At which share of Ta replaced by Nb does the mean nearest-neighbour distance of Ta6Fe7 (R-3m) reach 2.5646 Å, within 0.0002 Å? SevenNet-l3i5 calculations in SevenNet answer this. The accessible settings are limited to 0, 16.7, 50, 83.3 and 100 %.

The first run, at 16.7 %, gives 2.5652 Å.

This is too high, and a single run does not show which way to go. A second run at 0 % gives 2.5647 Å. This is within the tolerance, so the search ends.